Using the unnamed code with rVV10, we search for the pressure at which the lattice parameter a of Ti3WTe3Se5 (P3m1) equals 3.5266 Å within 0.0020 Å. The set of available settings is limited to 0, 0.5, 1 and 2 GPa.

The first run, at 0.5 GPa, gives 3.5544 Å.

At this stage the value is too high. We know that pressure usually shortens the lattice parameters, so we move to 1 GPa and obtain 3.5451 Å.

From a straight line through the two most recent points, the target lies near 1.99 GPa. At 2 GPa, the nearest available setting, the result is 3.5270 Å.

That is within the tolerance, so the search finishes after three runs.